The question was which of 10 crystals of space group Cmcm comes to a band gap of 4.470 eV, within 0.300 eV. I calculated the band gap one candidate at a time with AM05 in Quantum ESPRESSO 7.5. For the structures, I took the ones previously relaxed with PBEsol. The table below lists the mean atomic mass of each candidate, which was already known.

```
candidate,mean atomic mass (u)
VInO4,38.29
MgCdHF3,32.45
FeHSe2,53.70
CoHSe2,54.47
SrNbO3,45.70
NaBCl4,29.27
NaBH4,6.31
K2AuP,76.53
NaBBr4,58.90
NaBF4,18.30
```

Among crystals of space group Cmcm, a higher mean atomic mass has mostly gone with a smaller band gap in earlier results, which helped decide which candidate to try.

1. The search began with NaBH4, at 6.481 eV.
2. To bring the value down, the next candidate needed a higher mean atomic mass, so I took NaBCl4 (29.27 u), which gave 5.626 eV.
3. On a straight line through the previous two points the target falls at a mean atomic mass of about 60.31 u. Taking the nearest candidate left, NaBBr4 (58.90 u), gave 4.340 eV.

That matches 4.470 eV, so this crystal is the one the search was after.